For TaNbAg2O6 (R-3), we look for the strain along [0001] under uniaxial stress that gives a volume per atom of 11.953 Å³, to within 0.007 Å³. Each run is a PBEsol calculation in VASP 6.6.1. We can carry out runs at -1, 0, +1 and +2 % and at no other settings.

We begin at 0 % and obtain 11.939 Å³.
So far the value is too low. Physics gives a clear hint here: stretching a crystal usually gives it more volume. Following that hint, we move to +1 % and obtain 11.972 Å³.
Between 0 % and +1 % the result passes 11.953 Å³, but there is no setting in between to try, and neither end lies close enough. We report 0 % as the closest, with 11.939 Å³. A linear estimate places the target near +0.4 %.